Calculations with LAK in VASP, made one candidate at a time, are used to find which of 11 crystals that contain yttrium reaches an effective electron mass of 0.309 mₑ, within 0.020 mₑ. The structures used here come from an earlier relaxation with PBEsol, a different method from the one used for the values.

Previous calculations supply the band gap of all the candidates, gathered in the table below.

| candidate | structure | band gap (eV) |
|---|---|---|
| Y2InN3 | Immm | 1.94 |
| Y2ScAlN4 | C2/m | 0.92 |
| La2YAlO6 | P4/mmm | 2.31 |
| YSc2AlN4 | Pm | 2.21 |
| YGa5N6 | P2/m | 0.70 |
| Y2ScAlO6 | P4/mmm | 2.96 |
| Y2AlInN4 | R3m | 1.64 |
| Y2GaN3 | P3m1 | 1.51 |
| YAlGa2N4 | Pm | 2.12 |
| Y2ScInN4 | C2/m | 1.56 |
| Y2ZrHfO7 | Cm | 4.82 |

Among crystals that contain yttrium, a larger band gap has usually gone hand in hand with a larger effective electron mass. That pattern steers the search.

First up is YSc2AlN4: its effective electron mass comes out at 0.725 mₑ. The last result is too high. Going to a smaller band gap means YGa5N6, with 0.70 eV, and its result is 0.224 mₑ. From the last two results, the linear estimate is a band gap of about 0.96 eV. Y2ScAlN4 comes nearest among those not yet tried, with 0.92 eV, and gives 0.302 mₑ. That settles it: this is the crystal that meets the target of 0.309 mₑ.